# Finding a target shear modulus among crystals that contain tin

Our goal is a shear modulus of 43.1 GPa, within 2.0 GPa, among 13 crystals that contain tin. We compute the shear modulus of one candidate after another with PBE+D3(BJ) in CP2K 2026.2. The table lists the volume per atom of every candidate, taken from earlier calculations.

| candidate | structure | volume per atom (Å³) |
|---|---|---|
| SnPbI4 | P2/m | 41.9 |
| AuSn | NiAs type | 23.1 |
| SnSeS | Imma | 25.2 |
| GeSn2Se6 | C2/m | 24.5 |
| Sn2AsP | P4/mmm | 22.7 |
| GeSn4C3 | P-43m | 19.3 |
| Sn4As3P | Pm-3m | 23.3 |
| CdSnTeSe | Pmm2 | 28.2 |
| ZnSnN2 | R3m | 13.9 |
| MgCuSn | half-Heusler | 19.9 |
| RbKSn2O3 | R-3m | 22.7 |
| SnC | zinc blende | 16.4 |
| MgSnO3 | R-3 | 11.7 |

Earlier results on crystals that contain tin point to a trend: where the volume per atom is larger, the shear modulus is mostly lower. This trend guides the choice. First we calculate SnPbI4, which gives a shear modulus of 7.3 GPa. That is too low, so we turn to a crystal with a smaller volume per atom: CdSnTeSe, with 28.2 Å³. It gives 19.9 GPa. Too low. A smaller volume per atom should help, so we try MgCuSn (19.9 Å³) and get 42.8 GPa. This is the crystal we are looking for, so the search stops here.